Runs with HSE06@PBE in GPAW 26.7.0 are used to pin down the biaxial strain in the (001) plane at which the band gap of Ge2N2O (Cmc2_1) equals 4.21 eV, to within 0.01 eV. Before these calculations, all structures were relaxed with PBEsol. Worth bearing in mind that runs are limited to -1.6, -0.8, 0, +0.8 and +1.6 %.

First run at 0 %: 4.29 eV.

That is too high, and one run does not show which way to go, so a second run is made at -1.6 %. It gives 4.40 eV.

The last two runs, joined by a straight line, point to roughly +1.16 %. Running at +0.8 %, the nearest available, gives 4.21 eV.

That is near enough to 4.21 eV. Search finished after three runs.